Screening of crystals of space group P2_1/m for minimum direct gap

For 11 crystals of space group P2_1/m, the question is which one reaches a minimum direct gap of 3.3 eV within 0.1 eV. One candidate after another is calculated with PBE, using CP2K.

Each candidate's volume per atom, from earlier calculations, appears in the table below.

```
candidate  volume per atom (Å³)
HfTiS4                   18.818
YGa2N3                   13.485
SiGe                     22.089
ZrHfS4                   20.363
Hf2GeN4                  14.834
ZrSiO4                   11.159
ZrTiS4                   19.274
Si3Ge                    21.182
ZrHfSe4                  23.689
TaNbS5                   30.264
RbHO                     18.406
```

For crystals of space group P2_1/m, earlier results indicate that the minimum direct gap is mostly smaller where the volume per atom is larger. This trend guides the choice.

First in line is ZrHfSe4. Its calculated minimum direct gap is 0.7 eV. The value is below the target. Moving to a smaller volume per atom, the search turns to ZrSiO4 (11.159 Å³), which gives 4.1 eV. From a straight line through the two latest points, a volume per atom of about 14.107 Å³ is expected to meet the target. Next comes YGa2N3, whose volume per atom of 13.485 Å³ is the closest available, with a result of 1.1 eV. The search ended without a match. Based on the results gathered and the rule that guided the search, the wanted crystal was expected to have a volume per atom between 11.159 Å³ and 13.485 Å³, yet none of the untried candidates fell within that range. The closest result was that of ZrSiO4, at 4.1 eV.